**Selection of a crystal from crystals of two elements by its bulk modulus**

Using PBE in the unnamed plane-wave code, we compute the bulk modulus of 10 crystals of two elements one by one until a candidate reaches 100 GPa within 9 GPa. The following table collects the shortest interatomic distance of each candidate as obtained in earlier calculations.

```
candidate           shortest distance (Å)
AlSb (zinc blende)                  2.696
TiCo (CsCl type)                    2.586
ZnF2 (rutile)                       2.067
BC5 (I-4m2)                         1.528
TiSi2 (Fddd)                        2.535
TiAl3 (I4/mmm)                      2.721
TaC (rock salt)                     2.238
TiSi2 (Cmcm)                        2.404
RuO2 (rutile)                       1.955
BeO (wurtzite)                      1.656
```

The choice of candidates follows a trend seen in earlier results for crystals of two elements. In these, a larger shortest interatomic distance usually comes with a lower bulk modulus.

1. Our first calculation, for RuO2, gives 251 GPa.
2. To bring the value down, we move to TiCo, which has a larger shortest interatomic distance (2.586 Å). Its result is 179 GPa.
3. The result lies above the target, which points to TiAl3 with its larger shortest interatomic distance of 2.721 Å. It yields 106 GPa.

TiAl3 gives 106 GPa, within the tolerance, so the search stops here after three runs.